The strain along [111] under uniaxial stress is adjusted until the maximum atomic spin moment of CrRh3 (Cu3Au type) lies within 0.01 μB of 2.95 μB. Each run uses r2SCAN as implemented in VASP. The search is restricted to 0, +1.2, +2.4 and +3.6 %, since runs are possible at these settings alone.

A first calculation is made at 0 %. It yields 2.88 μB. The first run was made at an extreme setting. Its result was too low. This left only the settings on one side as candidates. The next choice was +2.4 %, which gave 2.95 μB. The target was 2.95 μB, and this result lies within the tolerance. The search therefore ends.